## Selection from crystals that contain europium by maximum atomic spin moment

Which of 15 crystals that contain europium has a maximum atomic spin moment of 6.82 μB, within 0.03 μB? We calculate the maximum atomic spin moment one candidate at a time with PBEsol in the unnamed plane-wave code.

Below, each candidate is given with its volume per atom from prior calculations.

```json
[
  {"candidate": "Eu3Zn6As5P", "structure": "P31m", "volume per atom (Å³)": 20.44},
  {"candidate": "EuZn2P2", "structure": "P-3m1", "volume per atom (Å³)": 18.80},
  {"candidate": "EuAl4", "structure": "I4/mmm", "volume per atom (Å³)": 20.43},
  {"candidate": "SrEuMg4Sb4", "structure": "P2/m", "volume per atom (Å³)": 29.01},
  {"candidate": "EuO", "structure": "rock salt", "volume per atom (Å³)": 15.32},
  {"candidate": "Eu3Zn6AsP5", "structure": "P31m", "volume per atom (Å³)": 19.13},
  {"candidate": "KEuHfNbO6", "structure": "P4_2/mmc", "volume per atom (Å³)": 13.23},
  {"candidate": "EuSi3", "structure": "Cu3Au type", "volume per atom (Å³)": 17.20},
  {"candidate": "EuAlGa2Pt", "structure": "Imm2", "volume per atom (Å³)": 19.19},
  {"candidate": "LiEuHfWO6", "structure": "F-43m", "volume per atom (Å³)": 12.65},
  {"candidate": "EuIn2Bi2", "structure": "P-3m1", "volume per atom (Å³)": 31.74},
  {"candidate": "EuZn2As2", "structure": "P-3m1", "volume per atom (Å³)": 20.78},
  {"candidate": "Eu3Sb5O12", "structure": "I-43m", "volume per atom (Å³)": 15.90},
  {"candidate": "EuGaO3", "structure": "C2/m", "volume per atom (Å³)": 13.73},
  {"candidate": "KEuCu5Pd5", "structure": "Cmm2", "volume per atom (Å³)": 16.52}
]
```

Guided by earlier results for crystals that contain europium, in which the maximum atomic spin moment is mostly larger where the volume per atom is larger, the search proceeds accordingly. For Eu3Zn6AsP5, the first candidate, the maximum atomic spin moment comes out as 6.68 μB. The result falls short of the target. We turn to Eu3Zn6As5P, whose volume per atom is larger at 20.44 Å³, and obtain 6.71 μB. The value is too low. Next comes EuZn2As2, with a larger volume per atom of 20.78 Å³, giving 6.73 μB. To raise the result, the search moves to a larger volume per atom with SrEuMg4Sb4 (29.01 Å³), which gives 6.84 μB. This crystal meets the target of 6.82 μB within the tolerance, so the search stops here.